We search 12 crystals that contain lanthanum for a volume per atom of 18.7 Å³ within 0.5 Å³, computing one candidate at a time with PBEsol in the unnamed plane-wave code. The table below lists the mean atomic mass of every candidate, which is already known.

| candidate | structure | mean atomic mass (u) |
|---|---|---|
| LaAgSO | P4/nmm | 73.71 |
| LaRu2 | cubic Laves | 113.68 |
| La2O3 | P-3m1 | 65.16 |
| LaGaO3 | R-3c | 51.33 |
| LaSb | rock salt | 130.34 |
| LaN | rock salt | 76.46 |
| LaAl2Ru2Si | P4/mmm | 70.52 |
| La3Ni2O7 | I4/mmm | 53.84 |
| LaWN3 | Amm2 | 72.95 |
| La4Ag3AuSb8 | P-42m | 128.14 |
| La2Ga4Cu | I4/mmm | 88.61 |
| LaPtSi | I4_1md | 120.69 |

Past results for crystals that contain lanthanum guide the search. In these crystals a higher mean atomic mass mostly means a larger volume per atom.

LaGaO3 comes first, with a volume per atom of 11.7 Å³.

That is too low, so the next candidate has a higher mean atomic mass: La2Ga4Cu, with 88.61 u. It gives 24.7 Å³.

A linear estimate from the last two results points to a mean atomic mass near 71.40 u. The closest remaining candidate is LaAl2Ru2Si (70.52 u), which yields 18.8 Å³.

That matches the target of 18.7 Å³, and the search ends after three runs.